For VN (WC type), the goal is a density of states near the Fermi level of 0.76 states/eV per atom within 0.01 states/eV per atom, and WC calculations in SIESTA 5.4.2 are used to find the thickness of a film with (11-20) faces that achieves it. The crystal structures used here had been relaxed beforehand with a different method, PBEsol. Only the settings 5.4, 6.8, 8.1 and 9.5 Å were available for the calculations, and any answer must be drawn from them.

The first run, at 6.8 Å, gives 0.66 states/eV per atom. Since the value is too low and one point gives no direction, we try 5.4 Å next, which yields 0.76 states/eV per atom. This meets the target of 0.76 states/eV per atom within the tolerance, and the search stops.